The question here concerns ZnCdO2 (R3m): what biaxial strain in the (0001) plane brings its volume per atom to 13.67 Å³, give or take 0.02 Å³? Calculations with PBEsol, carried out in GPAW, provide the answer. For this question we are restricted to runs at -1, -0.5, 0, +0.5 and +1 %.

Starting at 0 %, we obtain 13.77 Å³.

The result up to this point is too high. It is known that stretching a crystal usually gives it more volume, so the setting has to be shifted accordingly, and with -0.5 % the calculation gives 13.70 Å³.

The direction was correct but the step not large enough, so we continue to -1 %, which gives 13.62 Å³.

In the end, no setting qualifies. The target of 13.67 Å³ falls between the results for the adjacent settings -1 % and -0.5 %, and both lie outside the tolerance. The closest result belongs to -0.5 %, namely 13.70 Å³, and linear interpolation between the two indicates that the target would be met at about -0.69 %.